### A wanted elastic constant C33 and where to find it among crystals of space group P3m1

Using PET-OMAD-S in UPET 0.3.1, we calculate the elastic constant C33 of 8 crystals of space group P3m1 one at a time until we find one that reaches 56 GPa within 5 GPa.

The table below gives the volume per atom of every candidate, taken from earlier calculations.

```
candidate	volume per atom (Å³)
ZrGeC2	14.14
GeSnPb4	36.89
Zn2CdTe3	30.02
Ga2In4Sb3P3	27.81
AlGa2N3	11.08
Ga3InSb3As	28.50
Zn5CdTe6	29.02
Al2Pt4P3I3	20.60
```

Since earlier results for crystals of space group P3m1 mostly pair a larger volume per atom with a lower elastic constant C33, we can use the volume per atom to steer the search among these candidates.

We start with Al2Pt4P3I3, whose elastic constant C33 comes out as 90 GPa. Since the result is too high, Ga2In4Sb3P3 comes next. Its volume per atom of 27.81 Å³ is larger. The calculation gives 102 GPa. Contrary to the rule of thumb, Ga2In4Sb3P3 took us further from the target, which shows that the volume per atom does not decide everything. The search goes on. As the last result is too high, we pick Zn2CdTe3, whose volume per atom of 30.02 Å³ is larger, and find 83 GPa. This is too high, so a crystal with a larger volume per atom is chosen next: GeSnPb4, with a volume per atom of 36.89 Å³. It gives 53 GPa. That falls within the tolerance, so the search ends here with this crystal after four runs.